Problem: which of the 14 point defects in crystals that contain tungsten has a change in volume per atom of 0.38 %, to within 0.09 %? The change in volume per atom is calculated with MACE-MPA-0+D3(BJ) in MACE, one candidate at a time. For reference, earlier calculations provide the distance to the site's neighbours of every candidate:

```
candidate,crystal structure,defect,mean distance to neighbours (Å)
WTeS,P-6m2,"Sb-doped, cell of 24 atoms",2.76
WSe2,P6_3/mmc,"As-doped, +4.5% biaxial strain in the (0001) plane, cell of 24 atoms",2.54
W2Mo2Se3S5,Cm,"In-doped, cell of 24 atoms",2.60
WMo3Te2Se6,P3m1,"Br-doped, cell of 36 atoms",2.66
WMoSe3S,P3m1,"Br-doped, cell of 24 atoms",2.63
W2Mo2SeS7,P3m1,"Bi-doped, cell of 48 atoms",2.86
W4Se7S,P3m1,"Fe-doped, cell of 36 atoms",2.42
W4Se3S5,Pm,25% V,2.40
WMo2S6,Cm,"V-doped, cell of 27 atoms",2.35
W3MoSe6S2,P3m1,16.7% Sb,2.82
WMoSe2S2,P-6m2,"12.5% As, +1.5% biaxial strain in the (0001) plane",2.55
W2TeSe3,P3m1,"Sb-doped, cell of 24 atoms",2.75
SrWO4,I4_1/a,6.25% N,1.82
W3MoS8,P-6m2,"P-doped, cell of 36 atoms",2.41
```

Among point defects in crystals that contain tungsten, a larger distance to the site's neighbours has mostly gone with a larger change in volume per atom in earlier results, and we use this to choose.

1. We begin with Fe-doped W4Se7S, which gives −0.37 %.
2. Too low, so In-doped W2Mo2Se3S5 is tried next, with its larger distance to the site's neighbours of 2.60 Å. Result: 2.79 %.
3. Since the value exceeds the target, we choose a smaller distance to the site's neighbours: As-doped WSe2 (2.54 Å), which gives −0.54 %.
4. The value is too low. Moving to a larger distance to the site's neighbours, WMoSe2S2 with 12.5% As (2.55 Å) gives 0.35 %.

This is the crystal we were looking for, so the search ends here.